## Screening films that contain aluminium for a target value of minimum direct gap

This section follows a search among 12 films that contain aluminium for a minimum direct gap of 1.50 eV, within 0.10 eV, in which the candidates are calculated one at a time with PBE in Quantum ESPRESSO.

Previous calculations have already established the mean nearest-neighbour distance of the candidates, and these values are listed here.

```
candidate         crystal structure                     film  mean nearest-neighbour distance (Å)
AlGa2As2P(100)                 Imm2                    8.0 Å                                2.397
Sc2AlN3(001)                      –  14 Å, Al at the surface                                2.128
Al2SbP(11-20)                   R3m                   16.6 Å                                2.450
Al2PN(11-20)                   P3m1                    7.0 Å                                1.972
TaAlO4(010)                    Pbcn                   17.1 Å                                1.864
LiAlO2(11-20)                  R-3m                    5.7 Å                                1.854
Sc4AlInN6(010)                 Cmmm                   13.4 Å                                2.146
Al2O3(0001)                    R-3c                   13.1 Å                                1.830
ScAl3N4(010)                     Cm                    6.5 Å                                1.863
Sc2AlInN4(11-20)               P3m1                    8.7 Å                                1.994
Ga3AlN4(010)                     Cm                    8.0 Å                                1.890
GaAlN2(100)                  Pmn2_1                    7.9 Å                                1.868
```

Earlier results for films that contain aluminium show that those with a larger mean nearest-neighbour distance mostly have a smaller minimum direct gap. This guides the choice among the candidates. The search starts with Sc2AlN3(001), and the result is 0.25 eV. The value is below the target, and the next candidate is therefore Al2PN(11-20), whose mean nearest-neighbour distance of 1.972 Å is smaller. Its result is 1.53 eV. This meets the target 1.50 eV within the tolerance, and the search among the crystals concludes after two runs.